I look for a density of 4.56 g/cm³, within 0.20 g/cm³, among 13 crystals that contain sulfur. Each candidate is calculated separately with rev-vdW-DF2 in Quantum ESPRESSO 7.5.

Each candidate with its known mean atomic mass:

| candidate | structure | mean atomic mass (u) |
|---|---|---|
| GeSnSeS | Pmn2_1 | 75.59 |
| ReMo3Te4S4 | Pm | 92.73 |
| GeAs4Te6S | P-3m1 | 97.50 |
| Bi4SeS | P3m1 | 157.83 |
| Ge8Se7S | Pm | 72.87 |
| TaWMo2S8 | P3m1 | 67.76 |
| Cd3Bi2S2Cl8 | C2/m | 73.53 |
| CoPS3 | C2/m | 37.22 |
| PdWSeS3 | P3m1 | 77.57 |
| GeBiSb3S7 | P3m1 | 72.61 |
| SnS | Pmn2_1 | 75.38 |
| ReSeS | R3m | 99.08 |
| Ga3In5S8 | P3m1 | 64.98 |

I rely on a trend seen in earlier results for crystals that contain sulfur: a higher mean atomic mass usually means a higher density. I begin with ReMo3Te4S4 and get a density of 7.23 g/cm³. Too high. Moving to a lower mean atomic mass, the next choice is CoPS3 (37.22 u), which yields 3.56 g/cm³. A straight line through the last two results puts the target at a mean atomic mass of about 52.35 u. Of those left, Ga3In5S8 comes nearest, at 64.98 u. It gives 4.37 g/cm³. With 4.37 g/cm³, Ga3In5S8 meets the target. I needed three runs.